ZnCd2Cl6 (single layer): which biaxial strain in its plane gives an ionisation energy of 8.029 eV, to within 0.005 eV? Calculations with WC in SIESTA 5.4.2 should answer this. We are restricted to 0, +1.2, +2.4 and +3.6 %. Any other setting cannot be run.

At 0 % the result is 7.984 eV. A value below the target at the end of the range leaves only one direction open. The run with +2.4 % comes next and gives 8.060 eV. Drawing a straight line through the last two points puts the target near +1.4 %. The closest setting on offer is +1.2 %. Result: 8.030 eV. Inside the tolerance, so search finished. Total: three runs.

The table below gives every run, in the order carried out.

| strain (%) | ionisation energy (eV) |
|---|---|
| 0 | 7.984 |
| 2.4 | 8.060 |
| 1.2 | 8.030 |